# Screening crystals that contain nickel by maximum zone-centre phonon frequency without LO shift

Search among 16 crystals that contain nickel for a maximum zone-centre phonon frequency without LO shift of 180 cm⁻¹ within 9 cm⁻¹, calculating one candidate at a time with MACE-MPA-0 in MACE.

Each candidate with its known mean atomic mass:

\begin{tabular}{lrr}
\hline
candidate & structure & mean atomic mass (u) \\
\hline
Zn3Ni10Si3 & Amm2 & 54 \\
Fe4CoNi3 & R3m & 57 \\
Co2NiRuSi4 & R-3m & 49 \\
Ni3Au3Sn2 & P-6m2 & 126 \\
NiCu2Ag3Sn2 & Pmm2 & 93 \\
FeNi2 & CdI2 type & 58 \\
Ni5Pd & C2/m & 67 \\
Ni7Si4 & P-6m2 & 48 \\
Co2NiRh & P3m1 & 70 \\
Al4Ni3Pt & Cmmm & 60 \\
InNi2Ag & F-43m & 85 \\
Nb3Ni4 & I4/mmm & 73 \\
MnNiSb & half-Heusler & 78 \\
Mn3FeNi12 & Im-3m & 58 \\
MnNi4Cu3 & I4/mmm & 60 \\
CsNaNiF6 & F-43m & 37 \\
\hline
\end{tabular}

Among crystals that contain nickel, a higher mean atomic mass has mostly gone with a lower maximum zone-centre phonon frequency without LO shift in earlier results. The choice follows this.

Start with CsNaNiF6. Its maximum zone-centre phonon frequency without LO shift is 520 cm⁻¹.

The result is too high, so Ni3Au3Sn2 follows, its mean atomic mass higher at 126 u. Result 178 cm⁻¹.

This is the crystal sought, found after two runs.